Calculations with PBE in the unnamed code were run for KNbO3 (cubic perovskite) to find the pressure giving a minimum direct gap of 2.31 eV, within 0.01 eV. Runs were limited to -2, -1, 0, 0.9, 2.1, 4.5, 9, 15, 22.5 and 30 GPa, and the answer was sought among these settings only.

A first run was made at 0 GPa. It gave 2.18 eV. The value was below the target. Since a single run gave no direction, we tried 9 GPa next, which gave 2.27 eV.

Drawing a straight line through the last two results gave about 13.00 GPa for the target. The run at 15 GPa, the nearest possible setting, gave 2.31 eV. The value fell within the tolerance around the target of 2.31 eV, which ended the search.